So here's the problem: of 10 films with (11-20) faces that contain oxygen, which one has an ionisation energy of 4.6 eV, to within 0.1 eV? We'll compute the ionisation energy one candidate at a time, with PBE in Quantum ESPRESSO. Each candidate's mean nearest-neighbour distance is already known from earlier calculations, and the table shows them.

| candidate | crystal structure | film | mean nearest-neighbour distance (Å) |
|---|---|---|---|
| SnPbO2(11-20) | R3m | 3.8 Å | 2.16 |
| SrHfCO(11-20) | R3m | 3.4 Å | 2.16 |
| WO3(11-20) | P6/mmm | 8.7 Å | 1.92 |
| Mg2ZnCdO4(11-20) | R3m | 6.2 Å | 2.00 |
| CaHfO2F2(11-20) | R3m | 7.4 Å | 2.09 |
| LiBiO3(11-20) | R-3c | 5.5 Å | 2.00 |
| LiTaO3(11-20) | R3c | 7.8 Å | 1.91 |
| ZnSnO3(11-20) | R3c | 5.4 Å | 1.98 |
| Mg3ZnO4(11-20) | R-3m | 6.0 Å | 2.01 |
| ZnCdO2(11-20) | R3m | 5.1 Å | 1.97 |

The choice is guided by earlier results for films with (11-20) faces that contain oxygen, in which a larger mean nearest-neighbour distance mostly came with a lower ionisation energy.

For the first run we take ZnCdO2(11-20) and get 5.7 eV. The value is above the target, so we move to Mg3ZnO4(11-20), with its larger mean nearest-neighbour distance of 2.01 Å. It gives 4.8 eV. Too high. We go to a larger mean nearest-neighbour distance and take CaHfO2F2(11-20), whose mean nearest-neighbour distance is 2.09 Å. That gives 5.7 eV. Against what the rule of thumb suggests, CaHfO2F2(11-20) takes us further from the target, which shows the mean nearest-neighbour distance isn't the whole story. Since that's too high, we look for a larger mean nearest-neighbour distance. For SnPbO2(11-20) the mean nearest-neighbour distance is 2.16 Å, and the result is 4.6 eV. So this crystal is the match, and the search ends after four runs.